Finding the biaxial strain in the (001) plane that gives SiGe5N8 (Pm) the wanted volume per atom

Using SevenNet-l3i5+D3(BJ) in SevenNet, we search for the biaxial strain in the (001) plane that gives SiGe5N8 (Pm) a volume per atom of 12.342 Å³, within 0.020 Å³. Calculations were possible only at -0.8, 0, +0.8 and +1.6 %.

At 0 %, the first calculation gives 12.116 Å³. The value so far is too low. Since stretching a crystal usually gives it more volume, the next setting should lie on the side that corrects this, so we try +1.6 %, which gives 12.335 Å³. That is close enough to the target of 12.342 Å³, and the search stops after two runs.